Searching films that contain arsenic for a given ionisation energy

We seek, among 13 films that contain arsenic, one with an ionisation energy of 4.92 eV (tolerance 0.04 eV). Candidates are calculated one by one with PBEsol in GPAW. The candidates and their band gaps, as found in earlier calculations, are given in the table.

```
candidate          crystal structure                   film  band gap (eV)
GaInAsN(11-20)                  P3m1                  3.8 Å          1.950
Ga3SbAs2(010)                     Cc                  7.1 Å          0.850
GaAlAs2(010)                  Pmc2_1                 20.8 Å          1.118
AlIn2Sb2As(11-20)               P3m1                  6.6 Å          0.205
AlGa4SbAs4(010)                   Cm                  8.2 Å          0.876
Ga5Sb4As(010)                     Cm                  8.5 Å          0.642
NaAsHF5(001)                       –  8 Å, H at the surface          5.557
AlGa2As3(11-20)                 P3m1                 10.1 Å          0.680
KSr2AsI2(11-20)                P-6m2                  4.5 Å          1.214
Ga3InSbAs3(010)                   Cm                  8.3 Å          0.920
AlIn2SbAs2(11-20)               P3m1                  8.6 Å          0.875
AlGaSbAs(11-20)                 P3m1                  6.2 Å          0.393
Ga3AlAs4(11-20)                 P3m1                  4.0 Å          1.809
```

In earlier results for films that contain arsenic, the band gap and ionisation energy mostly rise together, a larger band gap going with a higher ionisation energy. This shapes the choice.

The first candidate is Ga3SbAs2(010). Its ionisation energy comes out at 4.82 eV.

Too low. We therefore take Ga3InSbAs3(010), whose band gap is larger (0.920 eV), and obtain 4.92 eV.

This is the crystal we were looking for, so the search ends here.